For NaCNO (R3m), we look for the pressure that brings the maximum zone-centre phonon frequency without LO shift to 2378.41 cm⁻¹, within 6.00 cm⁻¹. The runs are done with PBEsol in VASP. Runs can only be done at 0, 4, 8 and 12 GPa. Nothing in between is available.

Starting at 0 GPa, the calculation returns 2267.72 cm⁻¹.

Run 1 was at an end of the available range. The value was too low. The search continues on the one remaining side. Setting 8 GPa gives 2350.18 cm⁻¹.

From a linear estimate through the last two points, the target lies near 10.7 GPa. The closest available setting, 12 GPa, yields 2381.78 cm⁻¹.

That is close enough to the target of 2378.41 cm⁻¹, so the search stops here after three runs.